Finding a crystal with a given work function among films that contain tin

The question was which of 16 films that contain tin has a work function of 2.29 eV, within 0.06 eV. The work function was calculated with PBE in the unnamed plane-wave code, for one candidate at a time. From earlier calculations, the following values of mean nearest-neighbour distance are available for the candidates:

```
candidate	crystal structure	film	mean nearest-neighbour distance (Å)
Si2Ge3Sn6Pb(100)	C2	19.9 Å	2.6798
Si2GeSn(110)	P4/mmm	10.9 Å	2.6395
InPd6Sn2Sb3(100)	–	8 Å, Sn at the surface	2.7169
Au9HgSn2(100)	C2	4.4 Å	2.7344
ZrPtSn(110)	half-Heusler	6.8 Å	2.7250
Ni3Sn2(001)	Pnma	8.2 Å	2.5318
GaAg2Sn(11-20)	P-6m2	9.7 Å	2.7317
ScAuSn(110)	half-Heusler	6.9 Å	2.7978
Sr2SnBiP2(110)	P4mm	6.3 Å	2.6930
AuPdSn2(11-20)	P-3m1	4.2 Å	2.7194
SnGeSiC(11-20)	R3m	5.7 Å	2.0627
Si4Ge4SnC(100)	Imm2	5.7 Å	2.2645
Nb2VSn(010)	Ama2	3.7 Å	2.5606
Ba4CdHgSn2(10-10)	R-3m	5.2 Å	3.4281
La2Sn(10-10)	P6_3/mmc	19.7 Å	3.1847
IrSn4(110)	Ccce	5.6 Å	2.6679
```

Among films that contain tin, earlier results indicate that the work function is mostly smaller where the mean nearest-neighbour distance is larger. This served as a guide in the search.

A value of 3.19 eV was obtained for La2Sn(10-10), the first candidate. To bring the result down, Ba4CdHgSn2(10-10) was taken next, as its mean nearest-neighbour distance of 3.4281 Å is larger. It gave 2.33 eV. With this value the target of 2.29 eV is reached within the tolerance, and this crystal was taken as the answer after two runs.